Candidates are calculated one after another until one has a band gap of 0.415 eV, within 0.090 eV. The pool holds 8 crystals of space group P6_3mc. The method is PBE+D4 in CP2K 2026.2.

Earlier calculations provide the mean nearest-neighbour distance for all candidates. The table gives them.

```
candidate  mean nearest-neighbour distance (Å)
GaInSe2                                 2.5757
AlGa2Sb3                                2.6587
SiC                                     1.8808
AlPO4                                   1.5653
GaInTe2                                 2.6980
CaIn2AsP                                2.7249
CaIn2BiP                                2.8260
GaSe                                    2.4614
```

This search draws on earlier results for crystals of space group P6_3mc. In those, the band gap was mostly smaller when the mean nearest-neighbour distance was larger. The next candidate is chosen accordingly. For GaSe, the first candidate, the band gap is 0.757 eV. This is above the target. The next candidate should have a larger mean nearest-neighbour distance. The choice is GaInSe2 (2.5757 Å), which gives 0.367 eV. This crystal is the one that was looked for.